Which of 9 crystals of three elements has a minimum direct gap of 2.276 eV, within 0.100 eV? The search answers this by calculating one candidate at a time with LDA in CP2K 2026.2. The following table gives the mean atomic mass of each candidate, known beforehand.

| candidate | mean atomic mass (u) |
|---|---|
| CdCO3 (R-3c) | 34.5 |
| GaInS2 (P-3m1) | 62.2 |
| In6AsP5 (P-4m2) | 76.6 |
| ScInO3 (C2/m) | 41.6 |
| AlB5N6 (Amm2) | 13.8 |
| GeBi4Te7 (P-3m1) | 150.1 |
| ZnGa2S4 (I-4) | 47.6 |
| NaLaTe2 (R-3m) | 104.3 |
| InB2N3 (P6_3/mcm) | 29.7 |

Among crystals of three elements, a higher mean atomic mass mostly goes with a smaller minimum direct gap. The search uses this to pick candidates.

The first run is for In6AsP5. It gives 0.329 eV.

This is below the target. The next crystal is AlB5N6, whose mean atomic mass of 13.8 u is lower. It gives 2.925 eV.

A linear estimate gives about 29.5 u for the mean atomic mass. Among the remaining crystals, InB2N3 at 29.7 u is nearest. It gives 2.255 eV.

The result matches the target of 2.276 eV within the tolerance. The search ends with this crystal.